The search covers 11 platinum-doped crystals, with the goal of a substitution energy of 4.748 eV within 0.300 eV. One candidate at a time is calculated with r2SCAN+rVV10, run in the unnamed plane-wave code. The table below gives the distance to the site's neighbours of each candidate, taken from earlier calculations.

| candidate | crystal structure | defect | mean distance to neighbours (Å) |
|---|---|---|---|
| MoS2 | P6_3/mmc | Pt-doped, cell of 24 atoms | 2.435 |
| ZnS | P6_3mc | Pt-doped, cell of 32 atoms | 2.366 |
| CoSi2 | fluorite | Pt-doped, cell of 24 atoms | 2.449 |
| GeO2 | P4_2/mnm | Pt-doped, cell of 24 atoms | 1.974 |
| Ge2Sb2Te5 | P-3m1 | Pt-doped, cell of 36 atoms | 2.737 |
| MgSe | zinc blende | Pt-doped, cell of 54 atoms | 2.527 |
| SiO2 | P4_2/mnm | Pt-doped, cell of 48 atoms | 1.940 |
| Ir5Sn7 | I4mm | Pt-doped, cell of 36 atoms | 2.798 |
| Fe | fcc | Pt-doped, cell of 27 atoms | 2.615 |
| LiNbO3 | R3c | Pt-doped, cell of 70 atoms | 2.329 |
| TiCo2 | cubic Laves | Pt-doped, cell of 24 atoms | 2.430 |

Earlier results for platinum-doped crystals show that those with a larger distance to the site's neighbours mostly have a lower substitution energy. This trend guides the choice of the next candidate.

The first candidate is Pt-doped SiO2, and its substitution energy comes out as 7.964 eV. Since the last result is too high, Pt-doped LiNbO3 is chosen next for its larger distance to the site's neighbours of 2.329 Å. The calculation gives 7.256 eV. The result lies above the target, so the next choice is Pt-doped MgSe, with a larger distance to the site's neighbours of 2.527 Å. This gives 4.740 eV. This is the crystal the search was looking for, so no further candidates need to be checked.